For WMoTe2S2 (Cm), the biaxial strain in the (100) plane is varied until the mean nearest-neighbour distance comes to 2.473 Å, within 0.001 Å. The calculations use LDA in GPAW. Only the settings -0.75, 0, +0.75 and +1.5 % are available for runs.

At 0 %, the result is 2.477 Å.

The current value is too high. Since stretching a crystal usually moves its atoms apart, the next run uses −0.75 %, which gives 2.473 Å. This is within the tolerance, and the search ends after two runs.